The aim is to find the strain along [001] under uniaxial stress that brings the volume per atom of Pt2SiGe (Pmc2_1) to 15.76 Å³, within a tolerance of 0.01 Å³. The calculations are carried out with PET-MAD-S 1.6 in UPET 0.3.1. It should be recorded that runs were possible at -1.2, 0, +1.2 and +2.4 % and at no other settings.

A first calculation was made at 0 %. It gave 15.80 Å³. It is known that stretching a crystal usually gives it more volume. As the present value is too high, the search moved to -1.2 %, which gave 15.76 Å³. The target is thus met within the tolerance, and the search concludes.